# Setting the biaxial strain in the (001) plane to reach a chosen mean nearest-neighbour distance in Si2Ge (Imm2)

The aim is to find the biaxial strain in the (001) plane that gives Si2Ge (Imm2) a mean nearest-neighbour distance of 2.3708 Å, to within 0.0010 Å. We run calculations with Tersoff in LAMMPS to find it. The runs are limited to -0.8, 0, +0.8 and +1.6 %.

We start at 0 %. The result is 2.3682 Å. The value so far is too low. We know that stretching a crystal usually moves its atoms apart. So the next run used +1.6 %. It gave 2.3818 Å. Since the target is between the values at 0 % and +1.6 %, we run at +0.8 %. This gives 2.3750 Å. 0 % and +0.8 % are neighbouring settings. Their results enclose the target of 2.3708 Å. Still, both miss the tolerance. The nearer result is for 0 %, at 2.3682 Å. A straight line between them meets the target at about +0.31 %.